Search over strain along [010] under uniaxial stress for a target minimum direct gap of Cd6TeSe2S3 (Cm)

The aim is a minimum direct gap of 0.35 eV for Cd6TeSe2S3 (Cm), within 0.01 eV, and the strain along [010] under uniaxial stress needed for it is determined by calculation (PBEsol, VASP 6.6.1). For this question, results can be obtained at -0.8, 0, +0.8 and +1.6 % only.

A first run was made at -0.8 %, giving 0.30 eV.

The first run used an extreme setting and gave too low a value. The search can therefore proceed in one direction only, and +0.8 % is selected next. The result is 0.39 eV.

According to a straight line through the last two points, the target lies at about +0.09 %. A run at the nearest setting, 0 %, yielded 0.35 eV.

The tolerance is met, so the search is ended here.